**Solving for the biaxial strain in the (001) plane at which Cu5AgSn2 (Pmm2) reaches a target volume per atom**

The biaxial strain in the (001) plane is varied for Cu5AgSn2 (Pmm2). The aim is a volume per atom of 14.635 Å³, with a tolerance of 0.020 Å³. VASP computes each run with PBEsol. The search is limited to the settings -1.6, -0.8, 0, +0.8 and +1.6 %.

At +1.6 %, the first run yields 14.819 Å³. The value so far is too high. We know that stretching a crystal usually gives it more volume. The next setting is therefore 0 %. It gives 14.622 Å³. This is within the tolerance. The search ends. For exactly 14.635 Å³, interpolation gives a setting of about +0.106 %.